You vary the strain along [11-20] under uniaxial stress for ZnS (wurtzite) until its minimum direct gap comes to 2.778 eV within 0.006 eV. The calculations run in Quantum ESPRESSO 7.5 with r2SCAN. A separate PBEsol relaxation fixed the crystal structures before this step. Only the settings -3, -2, -1 and 0 % are available for runs.

The first run, at 0 %, gives 2.805 eV. The first value is too high, and the setting behind it already lies at the edge of the range. The remaining candidates all lie on one side, and -2 % comes next. It yields 2.736 eV. A straight line through the last two runs reaches the target at about -0.8 %. The nearest available setting is -1 %, which gives 2.774 eV. With this result the search is complete.